Which biaxial strain in the (0001) plane gives Si (R-3) the wanted mean nearest-neighbour distance

The target is a mean nearest-neighbour distance of 2.370 Å for Si (R-3), with a tolerance of 0.001 Å. The setting varied is biaxial strain in the (0001) plane. Each run is a SCC-DFTB calculation in DFTB+ 25.1. Runs are available only at -1, -0.5, 0, +0.5 and +1 %.

The search starts at 0 %. The result there is 2.373 Å. The last result was too high. The choice of the next setting follows from the fact that stretching a crystal usually moves its atoms apart. That setting is −0.5 %. It yields 2.370 Å. The search ends here, after two runs. The result is within the tolerance.